Target: a density of 6.658 g/cm³ for ZrNi2Si2 (I4/mmm), within 0.010 g/cm³. The setting varied is pressure, and the density is calculated with WC using SIESTA 5.4.2. Only the following settings can be checked: 0, 2.5, 5 and 7.5 GPa.

The first run, at 0 GPa, gives 6.490 g/cm³. The value so far is too low. Since pressure raises the density, the next run moves to 5 GPa, which gives 6.665 g/cm³. This lies within tolerance of the target of 6.658 g/cm³, and the search ends after two runs.